**Which share of Sn replaced by Ti brings SnO2 (I4_1/amd) to the wanted transverse speed of sound**

Here is how I looked for the share of Sn replaced by Ti that brings the transverse speed of sound of SnO2 (I4_1/amd) to 2.991 km/s, within 0.020 km/s. All runs used PBE in the unnamed code. The setup allows runs at 0, 25, 50, 75 and 100 %, but not at any other setting.

I started at 100 %, which gave 3.837 km/s. After the first result came back too high at an end of the range, the search could only go one way. 50 % was next in line and returned 3.051 km/s.

That went the right way but not far enough, so I went further, to 0 %. It gave 2.886 km/s. Drawing a straight line through the last two results puts the target near 32 %, so I went to the closest setting, 25 %, and got 2.996 km/s. This lands close enough to the target of 2.991 km/s, and the search ended after four runs.